Target: a band gap of 4.270 eV for Zr3HfO8 (Amm2), with a tolerance of 0.010 eV. We vary the biaxial strain in the (001) plane and calculate each case with PW91 in SIESTA. Structure relaxation was done first, with r2SCAN, and the values here build on those structures. The settings we can actually compute are -3, -2, -1 and 0 %, and no others.

The first run, at 0 %, gives 4.071 eV. The first run used a setting at the end of the range. Its result was too low. Only settings on one side remain. The next run uses −1 %. It gives 4.142 eV.

Fit a straight line to the last two results and the target lands at roughly −2.8 %. At −3 %, the nearest setting, we get 4.268 eV. The result matches 4.270 eV within the tolerance, which ends the search after three runs.